The task is to find, among 10 crystals of three elements, one whose maximum zone-centre phonon frequency without LO shift is 432 cm⁻¹, within 20 cm⁻¹. I calculate candidates one by one with LDA in ABINIT. The table below lists the volume per atom of each candidate from earlier calculations.

```
candidate     structure  volume per atom (Å³)
LiGa2Pt         Heusler                  13.7
Ta2PbO6           P-31m                  13.8
LiZnAs     half-Heusler                  16.2
NaLi2Bi         Heusler                  19.7
CaAuP      half-Heusler                  20.7
ZrHfN2            P-6m2                  11.3
NbFeAs     half-Heusler                  14.6
LiAl2Pt         Heusler                  13.4
LiIn2Pt         Heusler                  16.7
LiZnP      half-Heusler                  14.6
```

For crystals of three elements, earlier results show the maximum zone-centre phonon frequency without LO shift mostly falling as the volume per atom rises. I use this to pick the next candidate.

LiIn2Pt goes first, at 305 cm⁻¹. Since the result lies below the target, I pick NbFeAs, whose volume per atom is smaller at 14.6 Å³. It gives 293 cm⁻¹. NbFeAs goes the wrong way, contrary to the rule of thumb. The volume per atom alone does not decide the result. Since the result lies below the target, I pick ZrHfN2, whose volume per atom is smaller at 11.3 Å³. It gives 676 cm⁻¹. A linear estimate places the target at a volume per atom near 13.4 Å³. Among the remaining crystals, LiAl2Pt with 13.4 Å³ is closest. It gives 432 cm⁻¹. That is within the tolerance, so this is the crystal the search was for.